The aim was to find the biaxial strain in the (0001) plane at which the strain normal to the plane of ZrSnO4 (P-3m1) reached 0.5 %, within 0.1 %. Calculations with PET-OMat-S+D3(BJ) in UPET 0.3.1 were used. Runs were possible only at -1.5, -0.75, +0.75 and +1.5 %.

A first calculation at +1.5 % returned -1.0 %.

The value so far was too low. Since a crystal that is stretched in a plane usually gets thinner across it, the next run used -0.75 %, which gave 0.5 %. As this lay within the tolerance, the search stopped here, having used two runs.